The aim is the strain along the line at right angles to a shortest lattice vector under uniaxial stress at which In2SeS (single layer) has a mean nearest-neighbour distance of 2.558 Å, to within 0.001 Å. Calculations use PBEsol in the unnamed code. Runs are restricted to 0, +1, +2 and +4 %, and the search is confined to these settings.

The first run, at 0 %, gives 2.550 Å.

It is known that stretching a crystal usually moves its atoms apart. Because the current value is too low, the next run used +2 % and obtained 2.558 Å.

That result is within the tolerance, and the search stops after two runs.